To find the share of As replaced by P that brings the lattice parameter c of AlAsO4 (I-4) to 7.47 Å (within 0.01 Å), I ran a series of PBEsol calculations with VASP 6.6.1. The choice is limited to 0, 25, 50, 75 and 100 %, so any answer has to be one of those.

The first run, at 25 %, gives 7.54 Å. Too high, but a single run doesn't show the trend. A second run at 50 % gives 7.49 Å. That step went the right way but not far enough, so the next run is further on, at 75 %. It gives 7.47 Å. That is within the tolerance, so the search stops here.